This search covers 8 crystals of two elements. The goal is a minimum direct gap of 1.62 eV, within 0.08 eV. Candidates are calculated one at a time with PBE0 in PySCF. Before these calculations, all structures were relaxed with LDA. The following table gives the known mean atomic mass of every candidate.

| candidate | structure | mean atomic mass (u) |
|---|---|---|
| GaSb | zinc blende | 95.7 |
| InSb | zinc blende | 118.3 |
| CdSe | zinc blende | 95.7 |
| AlSb | zinc blende | 74.4 |
| SiSn | wurtzite | 73.4 |
| SiGe3 | P6_3mc | 61.5 |
| InAs | wurtzite | 94.9 |
| AlAs | wurtzite | 51.0 |

Among crystals of two elements, a higher mean atomic mass mostly goes with a smaller minimum direct gap. This is known from earlier results. It guides the choice of candidates.

InSb is calculated first. Its minimum direct gap is 1.03 eV. The result is below the target. The next candidate should have a lower mean atomic mass. We take GaSb, whose mean atomic mass is 95.7 u. It gives 1.60 eV. This crystal meets the tolerance. The search ends after two runs.